The question here is which biaxial strain in the (001) plane brings the minimum direct gap of Ba3ZrTi2O9 (P4mm) to 1.878 eV, within 0.008 eV. I ran PBEsol in Quantum ESPRESSO 7.5 to find it. The available runs cover 0, +0.75, +1.5 and +2.25 % and nothing in between.

My first calculation is at 0 %. It gives 2.038 eV. My first run used a setting at one end of the available range, and the value came out too high. That left only the settings on one side. I ran +1.5 % next, and it gave 1.909 eV. Since the last step fell short, I continue to +2.25 % and get 1.881 eV. That is close enough, so no further runs were needed.